### Looking for the pressure that gives CoRuSi4 (R-3m) the wanted volume per atom

This search looks for the pressure that brings the volume per atom of CoRuSi4 (R-3m) to 12.62 Å³ (tolerance 0.05 Å³). Calculations use PBEsol in Quantum ESPRESSO. The available settings are limited to 0, 4, 8 and 16 GPa, and the answer must be sought among these.

Run 1 at 8 GPa gives 13.08 Å³. 16 GPa is the next setting to try, since the current value is too high and pressure lowers the volume per atom. It comes out at 12.65 Å³. That matches 12.62 Å³ within the tolerance. Search finished.